**Searching crystals of space group R-3 for a given effective hole mass**

The search covers 12 crystals of space group R-3. Target: an effective hole mass of 2.033 mₑ, within 0.090 mₑ. Each candidate is calculated in turn, with LDA in CP2K.

The table lists the band gap for each candidate. The values come from earlier calculations.

| candidate | band gap (eV) |
|---|---|
| NaY2FeO6 | 0.760 |
| InTlB2O6 | 1.661 |
| NaSc2FeO6 | 0.913 |
| YScB2O6 | 4.615 |
| Y2SnPbO6 | 3.058 |
| La2SnPbO6 | 2.067 |
| ZnCdC2O6 | 3.316 |
| Zn3CdSe8 | 0.569 |
| IClO | 0.764 |
| MgGeS3 | 0.789 |
| SbI3 | 1.894 |
| La2ZrZnO6 | 3.878 |

Among crystals of space group R-3, a larger band gap mostly goes with a larger effective hole mass. Earlier results show this. The choice of candidate follows it. Candidate one is MgGeS3. Result: 0.645 mₑ. Too low. Y2SnPbO6, with a larger band gap of 3.058 eV, comes next. It yields 4.338 mₑ. Fitting a straight line to the last two points gives a band gap of about 1.642 eV. InTlB2O6, at 1.661 eV, is the nearest match left. It yields 1.414 mₑ. Linear estimate for the band gap: about 1.957 eV. Nearest remaining candidate: SbI3, at 1.894 eV. Result: 1.626 mₑ. This undershoots. The search turns to La2SnPbO6, whose band gap is larger at 2.067 eV. The result is 1.732 mₑ. The target of 2.033 mₑ was not reached. The results point to a band gap between 2.067 eV and 3.058 eV for the wanted crystal. This follows from the rule that guided the search. No untried candidate has a band gap in that window. The best result was 1.732 mₑ, for La2SnPbO6.